## The bulk modulus of In2CdSnAs4 (I-42m) as a function of the share of As replaced by P

Using UPET 0.3.1 with PET-OMat-S, runs at several settings were made to find the share of As replaced by P at which the bulk modulus of In2CdSnAs4 (I-42m) is 57.5 GPa, within 0.6 GPa. Only the settings 0, 25, 50, 75 and 100 % were available for the runs.

A first run was made at 25 % and gave 49.7 GPa. This is too low, and one run alone does not show which way to go, so a second run was made at 0 %, which gives 46.0 GPa. Drawing a straight line through the last two results, the target would be reached at about 78 %. The closest setting available is 75 %, and it gives 53.7 GPa. Since the last change moved the value the right way but not far enough, I went further to 100 %, where the result is 57.2 GPa. That is within the tolerance, so this run concluded the search.